We look for a Young's modulus of 68 GPa, within 5 GPa, among 12 crystals with the antifluorite structure. The Young's modulus is calculated with PET-MAD-S 1.6 in UPET 0.3.1, one candidate at a time. The table below lists the mean nearest-neighbour distance for every candidate, taken from earlier calculations.

| candidate | mean nearest-neighbour distance (Å) |
|---|---|
| Zn2Sn | 2.748 |
| Al2Pd | 2.562 |
| Al2Cu | 2.495 |
| Zn2Ge | 2.587 |
| Zn2Pt | 2.567 |
| In2Pt | 2.775 |
| Ga2Au | 2.638 |
| In2Au | 2.847 |
| Al2Pt | 2.561 |
| Ga2Pt | 2.576 |
| Zn2C | 2.222 |
| Zn2Si | 2.543 |

We can lean on earlier results for crystals with the antifluorite structure. In those, crystals with a larger mean nearest-neighbour distance mostly had a lower Young's modulus. The choice follows this trend.

We start with In2Pt. The result is 61 GPa.

That is too low. So next we pick a crystal with a smaller mean nearest-neighbour distance: Zn2Sn, at 2.748 Å. It gives 29 GPa.

This is further from the target than before, even though Zn2Sn was chosen by the rule of thumb. Clearly the mean nearest-neighbour distance is not the only thing that matters. We keep going. We are below the target. So we look for a smaller mean nearest-neighbour distance. Ga2Au, at 2.638 Å, gives 53 GPa.

A linear estimate through the last two points gives a mean nearest-neighbour distance of about 2.569 Å. Among the remaining crystals, Zn2Pt is nearest (2.567 Å). We get 32 GPa.

Zn2Pt moved us away from the target. The mean nearest-neighbour distance alone does not decide the result. The search continues. We are below the target. So we look for a smaller mean nearest-neighbour distance. Al2Cu, at 2.495 Å, gives 159 GPa.

The linear estimate from the last two results is a mean nearest-neighbour distance of about 2.547 Å. Zn2Si, at 2.543 Å, is the nearest one left. Its result is 68 GPa.

It meets the target within the tolerance. We have found our crystal.